SnO (Cmc2_1): pressure required for a given band gap

For SnO (Cmc2_1), which pressure gives a band gap of 1.060 eV within 0.030 eV? Calculations with rev-vdW-DF2 in VASP decide. The admissible settings are 0, 2, 4 and 6 GPa, and no others.

Run 1 (0 GPa): 1.328 eV. Since the first run already sat at an end of the range and came out too high, every remaining candidate lies on one side of it. Next: 2 GPa. Result: 1.133 eV. Continuing in the same direction, to 4 GPa: 1.008 eV. The target 1.060 eV falls between the results for 2 GPa and 4 GPa, which are adjacent settings. Both miss the tolerance. Closest: 4 GPa, at 1.008 eV. A straight line between the two results crosses the target near 3.2 GPa.